# HfW3C2 (P6_3/mmc): biaxial strain in the (0001) plane required for a given mean nearest-neighbour distance

The question was at which biaxial strain in the (0001) plane the mean nearest-neighbour distance of HfW3C2 (P6_3/mmc) would be 2.264 Å, with a tolerance of 0.001 Å. It was answered by runs with PBEsol in VASP. Only the settings -2, -1, 0, +1 and +2 % were open to calculation.

A first calculation at −2 % yielded 2.254 Å. The result up to this point was too low. Because stretching a crystal usually moves its atoms apart, the setting was changed to −1 %. This gave 2.264 Å. The result lay within the tolerance around the target of 2.264 Å, so no further run was made.